## Finding a desired formation energy among crystals that contain tin

This search covers 14 crystals that contain tin. We seek a formation energy of -1.62 eV/atom within 0.10 eV/atom. Each candidate is calculated in turn with PBE in CP2K 2026.2. The table lists the volume per atom of each candidate, taken from earlier calculations.

```
candidate       structure  volume per atom (Å³)
In2Sn        antifluorite                32.348
Si3Ge3SnC              Cm                20.338
KTiSn2O6             Amm2                20.341
Cs4SnPb3I12          I4/m                50.630
NaLaSn2O6           Fm-3m                13.682
ZrHf2SnO8              P1                11.994
Si5GeSn2             Cmm2                24.446
Si4Ge5Sn            I-4m2                23.509
HfTi2SnO8              P2                13.063
GeSnTe2                Cm                31.372
SiGeSn2O8            C2/m                10.828
Zn3Sn5SeS7           P3m1                29.529
Si2Sn3C3             Amm2                18.837
BaSrMnSnO6           P3m1                15.565
```

The choice follows a trend from earlier results for crystals that contain tin: where the volume per atom is larger, the formation energy is mostly higher.

For GeSnTe2, the first candidate, the formation energy is -0.19 eV/atom.

This is too high, so a crystal with a smaller volume per atom is next: Si3Ge3SnC, with 20.338 Å³. It gives 0.19 eV/atom.

The value for Si3Ge3SnC moved away from the target. Thus volume per atom is not the only factor. We go on. Since the value is too high, we try SiGeSn2O8. Its volume per atom of 10.828 Å³ is smaller. The result is -1.64 eV/atom.

It meets the target within the tolerance. The search ends after three runs.